Goal: a lattice parameter a of 6.19 Å for Co3PdSi4 (R3), within 0.01 Å, by tuning the pressure. Calculations: PBEsol in VASP. I can only run the calculations at 0, 4, 8, 12 and 16 GPa.

The first run, at 0 GPa, gives 6.32 Å. Result is too high. From physics, pressure usually shortens the lattice parameters. Next I ran 4 GPa, and it gave 6.29 Å.

The last two runs, joined by a straight line, point to about 17.3 GPa. The closest I can take is 16 GPa, which gives 6.19 Å. Close enough to 6.19 Å. Search done.

All runs from this entry, in the order I carried them out, are in the table below.

```
pressure (GPa),a (Å)
0,6.32
4,6.29
16,6.19
```